Target: a maximum zone-centre phonon frequency without LO shift of 196.7 cm⁻¹, within 40.0 cm⁻¹. Candidates: 17 crystals that contain barium. Method: PBEsol in VASP 6.6.1, one candidate at a time. For each candidate, the bulk modulus is known from earlier calculations. The table shows these values.

```
candidate           structure  bulk modulus (GPa)
Ba2BiPO6                Fm-3m              150.83
BaGeO3                   Amm2               72.84
BaGa3Pt                  I4mm               72.29
BaMgAg2P2O8             P-3m1               99.64
BaSrSn           half-Heusler               24.13
Ba2ScTaO6              P4/mmm              159.40
BaCaC2O6                 R-3m               65.36
BaAgSF                 P4/nmm               61.94
BaMg2Si2               I4/mmm               53.31
Ba2PI                    R-3m               28.65
Ba2ZrSnO6               Fm-3m              158.31
BaPCl                      Cc               34.30
Ba2ZrPbO6               Fm-3m              141.55
BaNbO3       cubic perovskite              186.17
BaO                 rock salt               78.37
Ba2TiSiO6               Fm-3m              193.00
K2BaMgP2O8              P-3m1               81.57
```

Earlier results for crystals that contain barium show that those with a higher bulk modulus mostly have a higher maximum zone-centre phonon frequency without LO shift. This guides the choice.

We start with BaGeO3. It gives 704.4 cm⁻¹. The result is above the target. Next is BaSrSn, whose bulk modulus is lower, at 24.13 GPa. It gives 98.0 cm⁻¹. The last two results give a linear estimate: a bulk modulus of about 32.06 GPa. Of the candidates left, BaPCl is closest, at 34.30 GPa. It gives 292.9 cm⁻¹. A straight line through the last two results points to a bulk modulus of about 29.28 GPa. So Ba2PI, with 28.65 GPa, is next. This gives 206.0 cm⁻¹. This crystal meets the target of 196.7 cm⁻¹. The search ends here.